Calculations with PBE in GPAW determine which share of Te replaced by S brings the bulk modulus of CdTe (zinc blende) to 34.1 GPa, within 0.9 GPa. For this search, runs are limited to 0, 25, 50, 75 and 100 %.

At 100 %, the first calculation yields 52.3 GPa. Because the starting setting lies at the edge of the range and its result is too high, the remaining settings all lie on one side. Of these, 75 % is run next and yields 46.5 GPa.

The last two runs define a straight line that meets the target at about 22 %. At 25 %, the nearest setting available, the result is 37.6 GPa. A straight line through the last two runs reaches the target at about 5 %. The nearest available setting is 0 %, which gives 34.1 GPa. That lies within the tolerance, so no further run is needed. Total: four runs.